Picking a crystal with a set ionisation energy from films with (001) faces

Among 13 films with (001) faces, which one reaches an ionisation energy of 6.9 eV, within 0.2 eV? Candidates are calculated one by one with PBE0@PBE in GPAW 26.7.0. The crystal structures had been relaxed with PBEsol before these calculations.

From earlier calculations, the band gap of each candidate is already known:

```
candidate     crystal structure                     film  band gap (eV)
Li3AgHN(001)                  –  10 Å, Ag at the surface          2.785
MgTa2O6(001)           P4_2/mnm                    9.2 Å          5.316
SiGeO4(001)                P2_1                   21.1 Å          5.603
ZnP2(001)                     –   14 Å, P at the surface          2.896
SnO2(001)                rutile                    6.4 Å          3.216
BaSeS3(001)              P2_1/m                    6.8 Å          2.966
NaAgCl2(001)                  –  11 Å, Na at the surface          4.021
KCl(001)              rock salt                   18.7 Å          7.061
MgWO4(001)                 P2/c                    7.4 Å          5.342
Si3Ge2(001)                C2/m         16.0 Å, H-capped          2.162
YN(001)                       –   15 Å, Y at the surface          1.855
WPbO4(001)               I4_1/a                    9.0 Å          5.081
AgCl(001)                     –  11 Å, Ag at the surface          3.329
```

To pick the next candidate, it helps that earlier results for films with (001) faces show the ionisation energy mostly rising with the band gap: a larger band gap tends to mean a higher ionisation energy.

Starting with Li3AgHN(001), the result is 5.9 eV.

That is too low, so a crystal with a larger band gap comes next: AgCl(001), whose band gap is 3.329 eV. It gives 7.0 eV.

With 7.0 eV, AgCl(001) is within range of 6.9 eV. In total it took two runs.